Which of 11 crystals of space group R3c that contain oxygen has a band gap of 5.91 eV, within 0.20 eV? The band gap is calculated for one candidate at a time, with HSE06@PBE in GPAW. Structures come from an earlier relaxation with r2SCAN. Each candidate's mean atomic mass is known in advance:

| candidate | mean atomic mass (u) |
|---|---|
| Ag3PO3 | 57.51 |
| LuAlO3 | 49.99 |
| HfZnO3 | 58.37 |
| AgNbO3 | 49.75 |
| ZnSnO3 | 46.42 |
| AlGaO3 | 28.94 |
| ZnGeO3 | 37.20 |
| LiTaO3 | 47.18 |
| LiNbO3 | 29.57 |
| MgSiO3 | 20.08 |
| NaBiO3 | 55.99 |

Known trend for crystals of space group R3c that contain oxygen: as mean atomic mass rises, band gap mostly falls. The choice of candidates follows this.

MgSiO3 is calculated first. It gives 7.55 eV. The value is too high, so the search moves to a higher mean atomic mass. LiNbO3 has 29.57 u, and its result is 5.52 eV. Linear estimate: mean atomic mass about 27.75 u. Closest left: AlGaO3, at 28.94 u. Value: 5.80 eV. This is the crystal that was looked for. The search ends here.